Biaxial strain in the (001) plane required for a target Debye temperature in GaBAs2 (P-4m2)

This search determines the biaxial strain in the (001) plane that gives GaBAs2 (P-4m2) a Debye temperature of 448.8 K within 0.6 K. Each run is a PBEsol calculation in Quantum ESPRESSO. Only the following settings can be computed: -2.4, -1.2, 0, +1.2 and +2.4 %.

The first run, at 0 %, gives 445.8 K. The value is too low. A single run gives no direction, so a second run follows at +1.2 %, giving 441.2 K.

A linear estimate based on the last two runs gives roughly -0.8 %. The next run uses -1.2 %, nearest to that, and yields 448.9 K. This is within the tolerance, and the search ends here.